# Finding the strain along [100] under uniaxial stress that gives AlIn3N4 (Pm) the wanted volume per atom

The question is at which strain along [100] under uniaxial stress the volume per atom of AlIn3N4 (Pm) reaches 14.169 Å³, within 0.010 Å³. I answered it with PBEsol calculations in VASP 6.6.1. Runs are limited to -2, -1, 0, +1 and +2 %, and no other settings are available.

Starting at 0 %, the result is 14.101 Å³. As the value is too low and stretching a crystal usually gives it more volume, the search shifts to +1 %. That run gave 14.170 Å³. Good enough, as it's inside the tolerance, and the search ends there.